Calculations with LDA (SIESTA) were used to establish which share of Sn replaced by Ge brings the mean nearest-neighbour distance of Si3Sn3N8 (Pm) to 1.7788 Å, with a tolerance of 0.0030 Å. At 0, 33.3, 66.7 and 100 %, and at no other setting, runs could be performed.

At 33.3 %, the initial value is 1.7890 Å.
This is above the target, and since a single run does not show which direction to take, a second run follows at 66.7 %, giving 1.7769 Å.
Since this is within the tolerance, no further runs are needed, and the search is complete after two runs.